Using r2SCAN+rVV10 in VASP 6.6.1, the mean nearest-neighbour distance is calculated for candidates from 11 crystals that contain lanthanum in turn until one lies within 0.050 Å of 3.256 Å. Known values of mean atomic mass for all candidates are listed here.

| candidate | structure | mean atomic mass (u) |
|---|---|---|
| LaS | rock salt | 85.48 |
| LaInN2 | P4/mmm | 70.44 |
| LaGaO3 | R-3c | 51.33 |
| LaIn | CsCl type | 126.86 |
| LaAlO3 | Imma | 42.78 |
| LaLuO3 | P6_3/mmc | 72.38 |
| LaScO3 | P3m1 | 46.37 |
| LaAsI6 | R3 | 121.90 |
| La3InO | Pm-3m | 109.51 |
| NaLaSn2O6 | P4/mmm | 49.53 |
| LaCu | CsCl type | 101.23 |

In earlier results for crystals that contain lanthanum, the mean atomic mass and the mean nearest-neighbour distance mostly rise together: a higher mean atomic mass comes with a larger mean nearest-neighbour distance. This is used to select candidates. The first calculation, for LaAlO3, yields a mean nearest-neighbour distance of 2.016 Å. The result is too low, so the next candidate has a higher mean atomic mass: LaIn, at 126.86 u. It gives 3.411 Å. Joining the two most recent results by a straight line indicates a mean atomic mass of about 117.52 u. Among those left, LaAsI6 (121.90 u) lies nearest and gives 2.918 Å. The search ends without a match. Judging from the results so far and the rule guiding the search, the wanted crystal should have a mean atomic mass between 121.90 u and 126.86 u, but none of the remaining candidates falls in that range. The closest result was that of LaIn, at 3.411 Å.